To find which of 16 crystals of space group Pmmm reaches a Young's modulus of 213 GPa within 6 GPa, we ran MACE-MPA-0 calculations in MACE, one candidate at a time.

From earlier calculations we had the following values of volume per atom for the candidates.

| candidate | volume per atom (Å³) |
|---|---|
| TiAlCoIr | 13.5 |
| GeSnO4 | 11.2 |
| HfTiSiSnO8 | 11.1 |
| TaNbRu2 | 16.0 |
| Cd4Se3S | 23.0 |
| ZrGeO4 | 11.7 |
| Sc2ZrAs2Se2 | 22.6 |
| Fe6Co5Ni | 11.7 |
| Fe2Co3Ag3 | 13.9 |
| MnNi2Pt | 12.9 |
| TiGeO4 | 10.2 |
| HfIrRu2O8 | 11.5 |
| ZrTaSiGe | 17.5 |
| ZrNbSiGe | 17.5 |
| HfTaSi2 | 16.6 |
| YSc5N6 | 12.1 |

Among crystals of space group Pmmm, a larger volume per atom had mostly gone with a lower Young's modulus in earlier results, and we chose candidates accordingly.

For Fe6Co5Ni, the first candidate, the result was 248 GPa.

Since the result was too high, we chose TiAlCoIr, with a larger volume per atom (13.5 Å³). Its result was 193 GPa.

The last two results, on a straight line, pointed to a volume per atom of about 12.8 Å³. Among those left, MnNi2Pt (12.9 Å³) was nearest. Its result was 212 GPa.

This crystal met 213 GPa, which ended the search after three runs.